### Dependence of the maximum zone-centre phonon frequency without LO shift of Ga2Ru (Fddd) on biaxial strain in the (100) plane

For Ga2Ru (Fddd), the biaxial strain in the (100) plane is sought at which the maximum zone-centre phonon frequency without LO shift comes to 281.5 cm⁻¹, with a tolerance of 2.0 cm⁻¹. The runs are r2SCAN calculations performed in the unnamed plane-wave code. The available runs are restricted to -2, -1, 0, +1 and +2 %, and no intermediate settings can be computed.

The initial run is made at 0 % and yields 292.5 cm⁻¹. As the result is too high and its dependence on the setting is not yet known, a second run follows at -2 %, which yields 313.5 cm⁻¹. Linear estimation from the last two results places the target near +1.0 %. The closest setting available is +1 %, where the value is 282.6 cm⁻¹. With this result inside the tolerance, the search ends.